**The mean nearest-neighbour distance of Zn2CdHgS4 (P3m1) as a function of biaxial strain in the (0001) plane**

I now ask what biaxial strain in the (0001) plane brings the mean nearest-neighbour distance of Zn2CdHgS4 (P3m1) to 2.403 Å, allowing a tolerance of 0.001 Å. To find out, I carried out a series of PET-MAD-S 1.6 calculations in UPET 0.3.1. Calculations are available only at the following settings: -2, -1, 0, +1 and +2 %.

The run at 0 %, with which I began, gives 2.410 Å.

The search has so far produced a value that is too high. As stretching a crystal usually moves its atoms apart, the setting to try next is -1 %. Its result is 2.403 Å. The result falls within the tolerance, and two runs were enough to reach it.